Which of 10 crystals that contain carbon has a band gap of 2.36 eV, within 0.30 eV? We calculate the band gap with GAM in VASP, one candidate at a time. Before these calculations, the crystal structures were relaxed with r2SCAN+rVV10.

Each candidate comes with a known mean atomic mass, as listed below:

```
candidate  structure  mean atomic mass (u)
CO2         fluorite                 14.67
CuAgC4N6        Amm2                 25.29
CO2           rutile                 14.67
CO2             Cmce                 14.67
Se2C          rutile                 56.65
CO2             R-3c                 14.67
CO2         P4_2/mnm                 14.67
Se2C        P4_2/mnm                 56.65
Se2C       CdI2 type                 56.65
Se2C            Pbcn                 56.65
```

Earlier results for crystals that contain carbon show that those with a higher mean atomic mass mostly have a smaller band gap, and this guides the choice of the next candidate. We begin with CO2 (P4_2/mnm) and obtain 6.63 eV. This is too high, so the next candidate has a higher mean atomic mass: Se2C (rutile), with 56.65 u. It gives 2.08 eV. With this result, the search has found the crystal it needs.